Which of 12 crystals of four elements has a maximum zone-centre phonon frequency without LO shift of 691.30 cm⁻¹, within 20.00 cm⁻¹? Calculations with PBEsol in the unnamed plane-wave code are run for one candidate at a time.

Earlier calculations give the bulk modulus of each candidate. The values are listed below.

| candidate | structure | bulk modulus (GPa) |
|---|---|---|
| Zr2HfCN2 | P-3m1 | 256.69 |
| TaNbRuC | P-6m2 | 268.31 |
| TaV2CN2 | P3m1 | 331.27 |
| BaZnPdSb2 | P4/nmm | 67.07 |
| TiMoCN | P4mm | 318.48 |
| YSc2InP4 | I4/mmm | 93.93 |
| AlGaBiAs | P3m1 | 52.25 |
| LaBiTeO2 | I4mm | 73.63 |
| Cu2AgAsSe4 | I-42m | 67.29 |
| LiRePb2O6 | Fm-3m | 107.01 |
| Li2NbSbO6 | R-3 | 148.09 |
| Si2GeSnC2 | I-4m2 | 126.35 |

Among crystals of four elements, the bulk modulus and the maximum zone-centre phonon frequency without LO shift mostly rise together, according to earlier results. The search uses this relation.

The first candidate is YSc2InP4. Its maximum zone-centre phonon frequency without LO shift comes out as 334.43 cm⁻¹.

Since the result is too low, a candidate with a higher bulk modulus is chosen. Zr2HfCN2 has a bulk modulus of 256.69 GPa and gives 596.49 cm⁻¹.

The last two results define a straight line that meets the target at a bulk modulus near 315.57 GPa. The candidate TiMoCN, with 318.48 GPa, comes closest. The calculation gives 691.42 cm⁻¹.

This crystal meets the target of 691.30 cm⁻¹ within the tolerance. Three runs were needed in total.